This section searches for the pressure that gives BaClF (P4/nmm) a lattice parameter a of 4.31 Å, within 0.01 Å, using PBE in CP2K. In this workflow the setting can take the values 0, 1.5, 3 and 4.5 GPa and nothing in between.

We start at 0 GPa and obtain 4.45 Å. The next run uses 3 GPa. It was chosen because the value so far is too high and because pressure usually shortens the lattice parameters. The result is 4.35 Å. The linear estimate from the last two runs is about 4.2 GPa, so the next run is at 4.5 GPa, the nearest available setting. It gives 4.31 Å. The result is within the tolerance, which ends the search.